AlNi2Sb (P4mm): finding the biaxial strain in the (100) plane that gives a chosen strain normal to the plane

Which biaxial strain in the (100) plane brings the strain normal to the plane of AlNi2Sb (P4mm) to −5.0 %, within 0.5 %? Calculations with MACE-MPA-0, carried out in MACE, settle this. The available runs are limited to -3, -1.5, +1.5 and +3 %.

The first run, at −3 %, gives 4.6 %.

At this stage the value is too high. Because a crystal that is stretched in a plane usually gets thinner across it, the search moves to −1.5 %. The result is 2.4 %.

By a linear estimate, the target lies at about +3.5 %. The closest setting we can use is +3 %, which gives −5.1 %.

This lies within the tolerance. The search ends here.